Finding the strain along [1-100] under uniaxial stress that gives WSeS (P-3m1) a chosen mean nearest-neighbour distance

The question is which strain along [1-100] under uniaxial stress brings the mean nearest-neighbour distance of WSeS (P-3m1) to 2.445 Å, within 0.001 Å. Calculations with GFN1-xTB in tblite answer it. The set of possible settings is limited to -2.4, -1.2, 0, +1.2 and +2.4 %.

Run one is at +1.2 %. It gives 2.454 Å.

The value so far is too high. It is known that stretching a crystal usually moves its atoms apart. This points to -1.2 %. The run there gave 2.445 Å. This matches the target within the tolerance. The search ends here.